## Picking one of the sheets that contain bismuth by its ionisation energy

The question here is which of 13 sheets that contain bismuth has an ionisation energy of 6.0 eV, within 0.1 eV. The ionisation energy is calculated with r2SCAN in VASP, one candidate at a time. Earlier calculations give the band gap for every candidate, as follows:

| candidate | band gap (eV) |
|---|---|
| BiBr3 | 3.38 |
| BiAs5Te7Se2 | 0.64 |
| Bi2Se3 | 1.20 |
| Bi2Sb4Te6Se3 | 0.81 |
| Ge2Bi2S5 | 0.92 |
| Ge2Bi2Te5 | 1.04 |
| BiSbI6 | 2.57 |
| BiSbBr2O2 | 2.10 |
| Pb3Bi2Sb4Te12 | 1.08 |
| Bi2S2O | 2.29 |
| CdBi2Se4 | 1.11 |
| Ge3BiSb5Te12 | 0.91 |
| CdBi2Te4 | 1.08 |

For sheets that contain bismuth, earlier results suggest that the band gap and the ionisation energy mostly rise together: a larger band gap tends to mean a higher ionisation energy. I chose the candidates with this in mind.

Starting with BiSbI6, the result was 6.5 eV. The value is too high, so the next choice was BiSbBr2O2, whose band gap is smaller at 2.10 eV. It came out at 7.0 eV. Against the rule of thumb, BiSbBr2O2 took the result further from the target. So the band gap is only part of the picture, and the search continues. Since the result is above the target, I moved to a smaller band gap and took Ge2Bi2S5 (0.92 eV), which gave 5.9 eV. That matches the target of 6.0 eV within the tolerance, so this is the crystal I was looking for. It took three runs to find it.